Of 11 crystals of the CdI2 type, one is sought whose Fermi velocity is 1.96 ×10⁵ m/s, within 0.30 ×10⁵ m/s. Runs use LDA in Quantum ESPRESSO 7.5, one candidate after another.

Earlier calculations give the mean nearest-neighbour distance of each candidate, as listed below.

\begin{tabular}{lr}
\hline
candidate & mean nearest-neighbour distance (Å) \\
\hline
Ti2N & 2.055 \\
Cu2Au & 2.513 \\
Ge2O & 2.271 \\
Fe2Ni & 2.355 \\
RhTe2 & 2.634 \\
IrSe2 & 2.465 \\
Sc2C & 2.236 \\
RuSe2 & 2.454 \\
CaSi2 & 2.562 \\
NbSe2 & 2.574 \\
BaSi2 & 2.677 \\
\hline
\end{tabular}

For crystals of the CdI2 type, earlier results link a larger mean nearest-neighbour distance with a higher Fermi velocity in most cases. That trend steers the choice of candidate.

Ge2O is calculated first and gives 9.81 ×10⁵ m/s.

Too high. The next candidate should have a smaller mean nearest-neighbour distance, so Ti2N (2.055 Å) is tried. It gives 2.12 ×10⁵ m/s.

Target met: Ti2N gives 2.12 ×10⁵ m/s. The search took two runs.